Finding a crystal with a wanted defect formation energy among gallium vacancies

Which of 16 gallium vacancies has a defect formation energy of 6.25 eV, within 0.30 eV? We compute the defect formation energy one candidate at a time with PBE in the unnamed plane-wave code. Earlier calculations give the outward shift of the neighbours of each candidate:

| candidate | crystal structure | defect | mean outward shift of neighbours (Å) |
|---|---|---|---|
| Ga2Te2S | Cc | Ga vacancy (next to 1 S and 3 Te), cell of 39 atoms | -0.362 |
| Al2Ga3As5 | R3m | Ga vacancy (site 2 of 3), cell of 39 atoms | -0.189 |
| Al2GaP3 | Cm | Ga vacancy (site 2 of 2), cell of 23 atoms | 0.288 |
| Ga6AsP5 | Cm | Ga vacancy (site 6 of 6), cell of 35 atoms | 0.011 |
| YGa2N3 | P3m1 | Ga vacancy (site 1 of 2), cell of 23 atoms | 0.292 |
| AlGa5Ru6 | Pmmm | Ga vacancy (site 2 of 3), cell of 23 atoms | -0.033 |
| ScGaO3 | Cm | Ga vacancy (6-fold site), cell of 29 atoms | 0.361 |
| GaPt | P2_13 | Ga vacancy, cell of 31 atoms | 0.024 |
| Ga3AsP2 | P3m1 | Ga vacancy (next to 4 P), cell of 23 atoms | -0.054 |
| AlGa2In3As6 | Cm | Ga vacancy (site 2 of 2), cell of 35 atoms | -0.197 |
| Ga4In2SeS5 | – | Ga vacancy (site 3 of 4), sheet, cell of 35 atoms | -0.674 |
| ScGaCu2O4 | P-3m1 | Ga vacancy, cell of 31 atoms | 0.191 |
| AlGaIn2N4 | Pm | Ga vacancy, cell of 31 atoms | 0.257 |
| GaInSbAs | P3m1 | Ga vacancy (next to 4 As), cell of 35 atoms | -0.071 |
| ScGaN2 | P-4m2 | Ga vacancy, cell of 31 atoms | 0.384 |
| ScGa3O6 | Cm | Ga vacancy (site 1 of 3), cell of 29 atoms | 0.214 |

Earlier results for gallium vacancies show that those with a larger outward shift of the neighbours mostly have a higher defect formation energy, which guides the choice.

1. The search begins with the Ga vacancy in GaPt, at 1.92 eV.
2. Below the target, hence the Ga vacancy in ScGaN2 next, whose outward shift of the neighbours of 0.384 Å is larger. Result: 6.70 eV.
3. A linear estimate from the last two results points to an outward shift of the neighbours near 0.350 Å, so we take the Ga vacancy in ScGaO3 (0.361 Å), the nearest remaining, and get 8.22 eV.
4. Contrary to the rule of thumb, the Ga vacancy in ScGaO3 moved the result away from the target. The outward shift of the neighbours alone does not decide, and the search continues. Since the value is too high, we pick the Ga vacancy in ScGaCu2O4 with its smaller outward shift of the neighbours (0.191 Å) and obtain 6.15 eV.

That is within tolerance. This crystal is the one looked for, and the search ends.